Biaxial strain in its plane as a means of setting the film height of SnS2 (single layer)

This page records a search for the biaxial strain in its plane that brings the film height of SnS2 (single layer) to 2.85 Å (tolerance 0.01 Å), using r2SCAN as implemented in GPAW. Runs can be carried out at 0, +1.5, +3 and +4.5 % and at no other settings.

The search begins at 0 %, where the result is 2.92 Å.

With the first run at the outermost setting and its value too high, only settings on the opposite side are left to consider. The next run, at +3 %, gives 2.85 Å.

This result is close enough to the target, within the stated tolerance, and the search ends at this point.